We look for the biaxial strain in the (0001) plane that brings the minimum direct gap of Al3GaO6 (R3) to 6.119 eV, within 0.030 eV, using HSE06@PBE calculations in GPAW 26.7.0. We take the structures as relaxed with PBE and do not relax them again. Each candidate setting must come from this list: 0, +0.8, +1.6 and +2.4 %.

Starting at 0 %, we get 6.360 eV. The search starts at an extreme setting, and the value there is too high. That leaves only one direction to go. Setting +0.8 % comes next and yields 6.132 eV. That meets the target of 6.119 eV within the tolerance, so no further runs are needed.